To locate the strain along [0001] under uniaxial stress at which ZnCdO2 (P3m1) attains a mean nearest-neighbour distance of 2.082 Å within 0.001 Å, we performed PET-OMat-S calculations in UPET at several settings. Only the settings -1.5, -0.75, 0, +0.75 and +1.5 % are admissible in the runs, which means that the search proceeds over these values alone.

A first calculation at −0.75 % gives a value of 2.075 Å. As the current result is too low and stretching a crystal usually moves its atoms apart, the search continues on the side this indicates, with 0 %. That run gives 2.077 Å. A linear estimate based on the two latest runs puts the target near +1.88 %. Running at +1.5 %, the nearest available setting, we obtain 2.082 Å. Since this falls inside the tolerance, the search ends, after three runs in total.